## Tuning of the minimum direct gap of SiGe5N8 (Pm) by biaxial strain in the (010) plane

Sought is the biaxial strain in the (010) plane at which SiGe5N8 (Pm) has a minimum direct gap of 2.957 eV, within 0.020 eV. Calculations with TPSS in VASP are used. All structures had been relaxed with PBEsol before the values were calculated. Only -3, -2, -1 and 0 % are supported as settings for new runs.

The calculation at 0 % yields 2.602 eV.

With the end of the range already tried and found too low, the remaining settings all lay on one side. Of these, -2 % was chosen next. It gave 2.963 eV.

The target of 2.957 eV is thus met within the tolerance, and the search is concluded after two runs.

Interpolating between the runs, a value of exactly 2.957 eV is expected at about -1.97 %.